Pressure required for a target longitudinal speed of sound in Al2O3 (R-3c)

At which pressure does the longitudinal speed of sound of Al2O3 (R-3c) reach 10.847 km/s, within 0.010 km/s? This is answered with PET-OMAD-S calculations in UPET 0.3.1. The available settings are limited to 0, 1.5, 3, 4.5 and 6 GPa.

The first run, at 0 GPa, gives 10.560 km/s. The first run used the setting at one end of the range, and its value came out too low. That leaves only the settings on one side, so 3 GPa is tried next. It gives 10.704 km/s. From a straight line through the two latest results, the target is expected near 6.0 GPa. At 6 GPa, the nearest setting available, the result is 10.841 km/s. The target is 10.847 km/s, and this result is within tolerance. The search ends after three runs.